This section describes a search among 8 crystals that contain arsenic for a density of states near the Fermi level of 0.554 states/eV per atom, allowing 0.020 states/eV per atom. Candidates are calculated one at a time with PW91 in FLEUR. These calculations start from structures relaxed with r2SCAN, not with the method used for the properties themselves. The table below gives the mean atomic mass of each candidate, which is known beforehand.

```
candidate  structure  mean atomic mass (u)
LaRh2As2      P4/nmm                  98.9
Al4Sb3As        Cmmm                  68.5
Ta3As5        P4/mmm                 114.7
Nb2GeAs     P6_3/mmc                  83.3
GaPt6As       P4/mmm                 164.4
AgAsSe2         R-3m                  85.2
AlGaAsN         Pmm2                  46.4
Nb2AsC      P6_3/mmc                  68.2
```

For crystals that contain arsenic, earlier results indicate that the density of states near the Fermi level is mostly higher where the mean atomic mass is higher. The choice of candidates follows this trend.

1. The search opens with LaRh2As2, which gives 0.682 states/eV per atom.
2. Since the value is too high, we choose Nb2GeAs, which has a lower mean atomic mass of 83.3 u. The calculation yields 0.562 states/eV per atom.

With this value inside the tolerance, the search is complete after two runs, and this crystal is the one sought.